Search over share of Sr replaced by Ca for a target mean nearest-neighbour distance in Sr2TiPbO6 (I4/m)

This section follows a search for the share of Sr replaced by Ca that brings the mean nearest-neighbour distance of Sr2TiPbO6 (I4/m) to 2.058 Å, with a tolerance of 0.002 Å, based on PBEsol runs in the unnamed code. Runs are available at 0, 25, 50, 75 and 100 % and at no other settings, which means the setting in question can only be one of these.

A first calculation at 50 % yields 2.078 Å. Since the value is too high and one run cannot indicate the direction, a second calculation is carried out at 25 %, with a result of 2.084 Å. The previous step moved away from the target, so the calculation is repeated at 75 %, on the other side, giving 2.066 Å. Drawing a straight line through the two most recent points puts the target at roughly 97 %, and the run at 100 %, the nearest available setting, yields 2.059 Å. Since the value is within the tolerance, the search ends at this run, having used four runs in total.